This section finds the biaxial strain in the (001) plane that gives FeCo3 (Pmm2) a strain normal to the plane of 0.9 %. The tolerance is 0.1 %. PBEsol calculations in GPAW are used. The choice of setting is limited to -1, -0.5, +0.5 and +1 %.

The first run, at +0.5 %, gives −0.5 %. The last result is too low, and a crystal that is stretched in a plane usually gets thinner across it. The next setting is −0.5 %. It yields 0.5 %.

A linear estimate from the last two runs puts the target near −0.90 %. We run at −1 %, the closest setting, and get 0.9 %. That is close enough to 0.9 %. No further runs are needed.

Runs, in the order they were made:

| strain (%) | normal strain (%) |
|---|---|
| 0.5 | −0.5 |
| −0.5 | 0.5 |
| −1 | 0.9 |